Target for Hf4NbCrN6 (P-3m1): volume per atom of 10.997 Å³, tolerance 0.007 Å³. The setting varied is strain along [0001] under uniaxial stress. Calculations use PET-OMat-S in UPET. We can compute at -1.2, 0, +1.2 and +2.4 %, and at no setting in between.

First run at 0 % gives 11.044 Å³. As stretching a crystal usually gives it more volume, a value that is too high calls for a step toward -1.2 %. That run gives 10.998 Å³. This result is close enough to 10.997 Å³, and the search ends.